The aim is to identify, among 10 crystals that contain nitrogen, one with a band gap of 1.2 eV within 0.2 eV. The candidates are calculated one after the other with G0W0@PBE in VASP. The crystal structures had been relaxed beforehand with PBEsol.

The mean atomic mass of each candidate is already known and is listed in the table below.

```
candidate   structure  mean atomic mass (u)
Al2GaN3         P-3m1                    28
Sc3InN4          Cmmm                    38
CuTeCN            R3m                    54
CsN3           P4/mmm                    44
AlN         NiAs type                    20
ScN          P6_3/mmc                    29
ScInN2           P2/m                    47
Al2Ga3InN6       P3m1                    38
Y3InN4           Pmmm                    55
Sr3PN           Pm-3m                    62
```

In earlier results for crystals that contain nitrogen, the band gap mostly falls as the mean atomic mass rises, a higher mean atomic mass going with a smaller band gap. This trend guides the selection.

The first candidate is Sc3InN4, for which a band gap of 1.7 eV is obtained.

A crystal with a higher mean atomic mass is needed because the last value is too high. The choice falls on ScInN2 (mean atomic mass 47 u), which gives 2.5 eV.

The result for ScInN2 moved away from the target, contrary to the rule of thumb, so the mean atomic mass evidently does not account for everything. The search is continued. To lower the result, a crystal with a higher mean atomic mass is required, and Y3InN4, with 55 u, is selected. It gives 1.3 eV.

The target of 1.2 eV is met within the tolerance, and the search among the crystals ends here.